Using SevenNet at the SevenNet-0+D3(BJ) level, we searched for the strain along [0001] under uniaxial stress giving AlGaIn2O6 (P-6m2) a mean nearest-neighbour distance of 1.977 Å, within 0.001 Å. We can carry out calculations at 0, +0.75, +1.5 and +2.25 %, and at no other settings.

At +2.25 % the result is 1.986 Å. Stretching a crystal usually moves its atoms apart, as is well established. With the value too high, the search moves to +1.5 % and obtains 1.982 Å.

A straight line through the last two runs reaches the target at about +0.56 %. The nearest available setting is +0.75 %, which gives 1.978 Å. This is close enough to 1.977 Å, and the search ends after three runs.